**Finding the pressure that gives SiGe (zinc blende) a chosen band gap**

Which pressure gives SiGe (zinc blende) a band gap of 0.315 eV, within 0.005 eV? Calculations with PBEsol+D3(BJ), carried out in the unnamed plane-wave code, settle this. Calculations are available only at 0, 2, 4 and 6 GPa.

The first setting tried is 0 GPa. It gives 0.424 eV. The opening run, at an outermost setting, returned a value above the target. All remaining candidates lie on one side of it. The search continues with 2 GPa, which gives 0.388 eV.

The last two runs define a straight line that meets the target at roughly 6.1 GPa. The setting 6 GPa lies closest to this. It gives 0.314 eV. This meets the target of 0.315 eV within the tolerance. Three runs were needed in total.

The table below lists all runs described above. They appear in the order in which they were made.

| pressure (GPa) | band gap (eV) |
|---|---|
| 0 | 0.424 |
| 2 | 0.388 |
| 6 | 0.314 |